A search was made among 16 crystals that contain thallium for a band gap of 5.41 eV, within 0.20 eV, with each candidate calculated in turn using HSE06 in the unnamed code. The atomic positions and cell shapes were taken from an earlier relaxation with PBEsol.

The candidates are listed below together with their mean atomic mass, which was known in advance.

| candidate | structure | mean atomic mass (u) |
|---|---|---|
| KTlTe | Pnma | 123.69 |
| InTlTe2 | I4/mcm | 143.60 |
| VTl2CS | P-6m2 | 100.75 |
| Tl2HgSiTe4 | I-42m | 143.48 |
| MnTlCuN2 | P-4m2 | 70.18 |
| AlTlF4 | P4/mmm | 51.23 |
| InTlTe | Pnma | 148.93 |
| Tl2BiSbTe4 | C2/m | 156.24 |
| Tl2Pb3O5F2 | I4/mmm | 95.70 |
| VTlO3 | Pbcm | 60.66 |
| TlHgTe | Pnma | 177.52 |
| RbTlTe | Pnma | 139.15 |
| ZrTlCuN2 | P-4m2 | 77.43 |
| TlAuS2 | P6_3/mmc | 116.37 |
| InTlS2 | P6_3/mmc | 95.83 |
| YTlO3 | R32 | 68.26 |

In earlier results for crystals that contain thallium, crystals whose mean atomic mass was higher mostly had a smaller band gap. Candidates were chosen with this in mind.

The search began with InTlTe, which gave a band gap of 0.00 eV. The value lay below the target, so the search moved to a lower mean atomic mass. For AlTlF4, with 51.23 u, the calculation gave 5.43 eV. This result identified the crystal that had been sought, after two runs.